Which of 16 crystals that contain carbon has a mean nearest-neighbour distance of 1.5511 Å, within 0.0200 Å? Candidates are calculated one after another with AM05 in VASP. Known values of mean atomic mass for all candidates are listed below.

```
candidate      structure  mean atomic mass (u)
AlInFe6C2          Fm-3m                 50.09
HfTi2C3            P-3m1                 51.71
NbSiC2               R3m                 36.25
WC2               P6_222                 69.29
HfC          zinc blende                 95.25
CoNiC2            P4/mmm                 35.41
Ge2PbC               R3m                 91.12
Nb4VC2N3           P-6m2                 48.86
Hf2CN             P4/mmm                 95.75
TiSiC2            P6_3mc                 24.99
CaCN2               R-3m                 20.03
Nb4WC2N3           P-6m2                 62.15
Hf2Sn2Pb3C3          R3m                125.20
Ti2TaC3            P-3m1                 52.12
InCo3C             Pm-3m                 60.73
Sc3C2Cl            P-3m1                 32.39
```

Among crystals that contain carbon, a higher mean atomic mass has mostly gone with a larger mean nearest-neighbour distance in earlier results, and the search uses this to choose.

A first calculation, for HfTi2C3, yields 2.1883 Å. With the result too high, TiSiC2 is chosen for its lower mean atomic mass of 24.99 u. It returns 1.9119 Å. Since the result exceeds the target, CaCN2 follows, its mean atomic mass being lower at 20.03 u. The result is 1.5400 Å. Here the crystal that was looked for is found, and no further candidates are needed.